The search is for a crystal among 10 crystals that contain barium whose formation energy is -1.44 eV/atom, within 0.04 eV/atom. Candidates are calculated one at a time with PBEsol in VASP 6.6.1.

Earlier calculations give the volume per atom of each candidate, as listed below.

| candidate | structure | volume per atom (Å³) |
|---|---|---|
| Ba2CaWO6 | Fm-3m | 14.751 |
| BaHf2PbS6 | P4/mmm | 23.840 |
| Ba2FeTe3 | P-6 | 47.619 |
| Ba3SrHg2Bi4 | Cm | 37.641 |
| BaMgIn3 | I-4m2 | 28.510 |
| BaPd2As2 | C2/m | 20.786 |
| Ba3SrSi8 | R32 | 24.173 |
| Ba2Sb | I4/mmm | 40.937 |
| BaNa2IN | P4/mmm | 25.954 |
| Ba2ZrHfN4 | P4mm | 17.791 |

For crystals that contain barium, previous results indicate that the formation energy is mostly higher where the volume per atom is larger. The search uses this to select candidates.

The search starts with BaNa2IN, which gives -0.62 eV/atom. This is too high, so a crystal with a smaller volume per atom comes next: Ba2CaWO6, with a volume per atom of 14.751 Å³. It gives -2.89 eV/atom. By a linear estimate, a volume per atom of about 21.907 Å³ should meet the target. Among the remaining crystals, BaPd2As2 lies nearest with 20.786 Å³. Its result is -0.77 eV/atom. A straight line through the last two results puts the target at a volume per atom of about 18.879 Å³. Among the crystals left, Ba2ZrHfN4 comes nearest, with 17.791 Å³, and it gives -1.45 eV/atom. It is thus the crystal that was looked for.